# Searching among crystals that contain nitrogen for a target density

The search covers 16 crystals that contain nitrogen, of which one with a density of 3.55 g/cm³, to within 0.40 g/cm³, is required. Each candidate is calculated individually with SCAN in VASP. Known values of the mean atomic mass for all candidates are collected in the table below.

```
candidate           mean atomic mass (u)
InN (zinc blende)                     64
Al3Ga2InPN5 (Cm)                      36
ScN (rock salt)                       29
Zr5C2N3 (R-3m)                        52
WMoN2 (Imm2)                          77
Al3B3SbP2N3 (P31m)                    28
ScGaB2N4 (P-42m)                      24
TaN (rock salt)                       97
AlBAsN (R3m)                          32
Sc3GaN4 (R-3m)                        33
W3Mo2N5 (P-6m2)                       81
NaCNO (R3m)                           16
Sr2ZnN2 (I4/mmm)                      54
ScInN2 (P-4m2)                        47
In3Sb2N (Immm)                       100
Sr3BiN (Pm-3m)                        97
```

Earlier results for crystals that contain nitrogen show that those with a higher mean atomic mass mostly have a higher density, and this guides the choice of candidates. For ScInN2, the first candidate, the calculation yields 5.18 g/cm³. The result lies above the target. A candidate with a lower mean atomic mass is therefore selected, namely Al3Ga2InPN5, at 36 u, and its calculation yields 4.66 g/cm³. Being too high, this value points to a crystal with a lower mean atomic mass. Al3B3SbP2N3, with 28 u, is calculated next and gives 3.82 g/cm³. This identifies the crystal sought, and the search concludes after three runs.